This entry records a search for the biaxial strain in the (0001) plane at which InAs (wurtzite) attains a maximum zone-centre phonon frequency without LO shift of 214 cm⁻¹ to within 1 cm⁻¹, using PBE in CP2K 2026.2. Calculations for this entry are available only at -4.5, -3, -1.5 and 0 %.

A first calculation at 0 % returns 203 cm⁻¹. The opening run sat at the end of the available range and fell short of the target. Only one direction is left to try, so -1.5 % follows, with a result of 209 cm⁻¹.

A straight line through the last two runs reaches the target at about -2.8 %. The nearest available setting is -3 %, which gives 215 cm⁻¹. With this the result falls inside the tolerance, so no further runs are needed.